Task: find the biaxial strain in the (0001) plane at which the strain normal to the plane of WMoSe2S2 (P-6m2) reaches −0.5 %, within 0.1 %. Each run calculates the strain normal to the plane with PBE+D3(BJ) in VASP 6.6.1. Calculations can be run at -3, -1.5, +1.5 and +3 % and at no other settings.

At −3 %, the first calculation gives 1.1 %.

It is known that a crystal that is stretched in a plane usually gets thinner across it. As the value so far is too high, −1.5 % is chosen next and yields 0.5 %.

From a straight line through the last two results, the target lies near +1.0 %. At +1.5 %, the closest available setting, the result is −0.5 %.

That is close enough to −0.5 %, and no further runs are made.